For AlSb (zinc blende), we want the pressure at which its volume per atom equals 28.370 Å³ within 0.090 Å³. Runs with PBEsol in GPAW settle this. The settings available for the runs were 0, 0.5, 1 and 2 GPa, and no others.

We start at 0.5 GPa, which gives 28.846 Å³. The value so far is too high. Since pressure lowers the volume per atom, the next setting should lie on the side that corrects this, so we try 1 GPa, which gives 28.597 Å³. The step helped but fell short, so we push on to 2 GPa. The result is 28.130 Å³. The search ends without a match. The target of 28.370 Å³ falls between the results for the neighbouring settings 1 GPa and 2 GPa, but both miss it by more than the tolerance. Of the two, 1 GPa comes closest with 28.597 Å³, and a straight line between them meets the target at about 1.49 GPa.